## Worked exercise: setting the minimum direct gap of Y2InCu3O6 (C2/m) through the pressure

We wanted to find the pressure at which the minimum direct gap of Y2InCu3O6 (C2/m) came to 1.85 eV, within 0.01 eV, and answered this with PBEsol calculations in CP2K. Before these calculations, the crystal structures had been relaxed with r2SCAN. Runs could be carried out only at 0, 4, 8 and 12 GPa, so the search was restricted to these settings.

The search started with a run at 0 GPa, which gave 1.76 eV. With the first run at the end of the available range and its result too low, every remaining candidate lay on one side. We took 8 GPa next and obtained 1.94 eV.

From the last two runs, a linear estimate put the target at about 4.0 GPa. The nearest setting we could use was 4 GPa. It gave 1.85 eV. The value was within the tolerance of the target, which ended the search.